# Mean nearest-neighbour distance of GaSb (zinc blende) as a function of shear strain between [001] and [110]

For GaSb (zinc blende), which shear strain between [001] and [110] gives a mean nearest-neighbour distance of 2.649 Å? Within 0.001 Å is close enough. Calculations with r2SCAN in the unnamed code will tell. Calculations can be run at 0, +1.2, +2.4 and +3.6 %, and at no other setting.

We start at +3.6 %. The result is 2.635 Å. Starting at an extreme setting gave a value that was too low. Only one direction is now open. The next run uses +1.2 % and returns 2.648 Å. The target is met, so the search finishes.